This search looked for a crystal among 14 crystals of space group Amm2 with a Debye temperature of 492.25 K, within 20.00 K. The Debye temperature was computed one candidate at a time, with SevenNet-0 in SevenNet 0.13.0. Earlier calculations had given the mean nearest-neighbour distance for each candidate, as shown in the following table.

| candidate | mean nearest-neighbour distance (Å) |
|---|---|
| MgGeSnO5 | 1.96 |
| Nb3Mo2CN4 | 2.23 |
| YNbPt2 | 2.77 |
| TaW3Mo2 | 2.72 |
| Sr2HfTiO6 | 2.09 |
| MgZnSi4O10 | 1.75 |
| CaHf2PbO6 | 2.13 |
| BaHf2PbO6 | 2.20 |
| TaCo5IrMo | 2.49 |
| Co5Pd3 | 2.50 |
| MgZnSn4O10 | 2.04 |
| Zr3HfS8 | 2.58 |
| Al4SiSnO10 | 1.84 |
| Ga3InSbAs3 | 2.54 |

For crystals of space group Amm2, earlier results had shown that a larger mean nearest-neighbour distance mostly went with a lower Debye temperature. The next candidate was chosen with this in mind.

The first candidate was YNbPt2, with a calculated Debye temperature of 200.34 K. Because the result was too low, the search turned to a smaller mean nearest-neighbour distance. BaHf2PbO6, with a mean nearest-neighbour distance of 2.20 Å, gave 391.36 K. A linear estimate based on the last two results gave a mean nearest-neighbour distance of about 1.90 Å. The closest remaining candidate, Al4SiSnO10 at 1.84 Å, gave 699.07 K. A linear estimate from the last two results placed the target at a mean nearest-neighbour distance of about 2.08 Å. The nearest candidate left was Sr2HfTiO6 (2.09 Å), which gave 479.72 K. The result was within the tolerance, so this crystal was the one looked for.